**Looking through crystals that contain aluminium for the target elastic constant C12**

Goal: find which of 12 crystals that contain aluminium has an elastic constant C12 of 41.98 GPa, within 5.00 GPa. We calculate the elastic constant C12 one candidate at a time with MACE-MPA-0 in MACE.

Earlier calculations supply the volume per atom of the candidates. They appear in the following table.

| candidate | structure | volume per atom (Å³) |
|---|---|---|
| AlCoNiCu | P4mm | 11.803 |
| AlMo | R-3m | 15.446 |
| Al2CuAgO4 | P-6m2 | 10.923 |
| Cr2AlWN4 | P3m1 | 8.904 |
| AlGa2As2P | P3m1 | 22.562 |
| MnAl9HgMo | P-6m2 | 17.095 |
| AlIn2N3 | I-4m2 | 13.955 |
| ZrAlN | P31m | 13.366 |
| LaSc2AlO6 | R3 | 12.244 |
| Ta2Al3Pt | R-3m | 15.465 |
| AlGa2 | fluorite | 20.276 |
| TiAlNiRh | P4mm | 13.517 |

Among crystals that contain aluminium, a larger volume per atom mostly goes with a lower elastic constant C12, according to earlier results. The search uses this to pick candidates.

First candidate: ZrAlN. Its elastic constant C12 comes out at 133.41 GPa. The result lies above the target. Next is AlGa2, whose volume per atom is larger (20.276 Å³), and it yields 41.87 GPa. This crystal fits 41.98 GPa, so the search closes after two runs.